11 crystals that contain mercury. Looking for a band gap of 0.93 eV (within 0.04 eV). One calculation per candidate, r2SCAN+D3(BJ) in GPAW. Geometry came from an earlier relaxation with r2SCAN, not with the method used here.

Mean atomic mass is already known for every candidate. Listed below.

| candidate | mean atomic mass (u) |
|---|---|
| Au2HgSiTe4 (I-42m) | 142 |
| Zn2CdHg3Te6 (Cm) | 134 |
| Cu2HgI4 (I-42m) | 119 |
| HgCdTe2 (Cm) | 142 |
| Cd2HgTe2S (Imm2) | 119 |
| CdHg4Te5 (Imm2) | 155 |
| ZnCdHgS3 (P3m1) | 79 |
| GaHg (Aem2) | 135 |
| HgCdTe2 (P4/mmm) | 142 |
| CsHgAs3O6 (R3) | 59 |
| GaAgHg2Se2S2 (Fmm2) | 100 |

Earlier results on crystals that contain mercury: as the mean atomic mass rises, the band gap mostly falls. A higher mean atomic mass usually means a smaller band gap. This guides which candidate to try.

1. HgCdTe2 (P4/mmm) first. Result: 0.00 eV.
2. Under target, so lower mean atomic mass next. Candidate GaAgHg2Se2S2, mean atomic mass 100 u. Result: 0.36 eV.
3. Too low a result points to a lower mean atomic mass, and ZnCdHgS3, at 79 u, is calculated next, yielding 0.94 eV.

This is the crystal we were looking for. The search ends.